Dependence of the density of BiFeO3 (R3c) on biaxial strain in the (10-10) plane

Calculations with HSE06 in the unnamed plane-wave code are used to find the biaxial strain in the (10-10) plane at which the density of BiFeO3 (R3c) is 8.080 g/cm³, within 0.020 g/cm³. Runs can be performed at -2, -1, 0, +1 and +2 % and at no other settings.

The initial run is made at 0 % and yields 8.276 g/cm³. The current value is too high. It is known that stretching a crystal usually lowers its density. The search therefore moves to +2 %, which yields 8.073 g/cm³. Since this is within the tolerance, the search terminates here, having required two runs. If the runs are interpolated, exactly 8.080 g/cm³ is reached at roughly +1.93 %.